### Finding the pressure at which MoC (WC type) reaches a target lattice parameter c

The lattice parameter c of MoC (WC type) is to reach 2.827 Å, within 0.001 Å, by a suitable choice of pressure. Calculations with RPBE in SIESTA 5.4.2 find it. Only the settings 0, 3, 6, 9 and 12 GPa can be used for runs.

We begin at 0 GPa and obtain 2.834 Å. The value is too high. We know that pressure usually shortens the lattice parameters, so 3 GPa is the setting to try, and it yields 2.828 Å. The result meets the target 2.827 Å within the tolerance, so no further run is needed.